The task is to find out at which volume per atom the band gap of NaF (CsCl type) equals 5.83 eV, within 0.04 eV, using calculations with PBEsol in VASP. For this question, the runs are limited to 10.9, 11.173, 11.401 and 12.541 Å³. Other settings cannot be computed here.

The calculation at 11.401 Å³ comes first and gives 5.70 eV.

The result is too low, but a single run does not show which way to move. A second run at 10.9 Å³ gives 5.98 eV.

With a straight line through the two latest results, we expect the target near 11.17 Å³. The nearest setting we have is 11.173 Å³, and there we get 5.82 eV.

That is close enough to the target of 5.83 eV, so the search stops here after three runs.

Here are all the runs from this walkthrough, shown in the order we ran them.

\begin{tabular}{lr}
\hline
volume per atom (Å³) & band gap (eV) \\
\hline
11.401 & 5.70 \\
10.9 & 5.98 \\
11.173 & 5.82 \\
\hline
\end{tabular}